The strain along [1-100] under uniaxial stress is sought at which the transverse strain of SiC (P3m1) comes to 0.127 % (tolerance 0.020 %). Method: PBEsol in VASP 6.6.1. The search is restricted to the settings -1.6, -0.8, +0.8 and +1.6 %.

The run at -1.6 % comes out at 0.254 %. Because a crystal that is stretched in one direction usually shrinks across it, a value that is too high calls for +0.8 %. Result: -0.120 %. The last two runs, joined by a straight line, point to about -0.79 %. At -0.8 %, the closest available, the result is 0.124 %. The answer is -0.8 %, where the value is 0.124 %, found in three runs.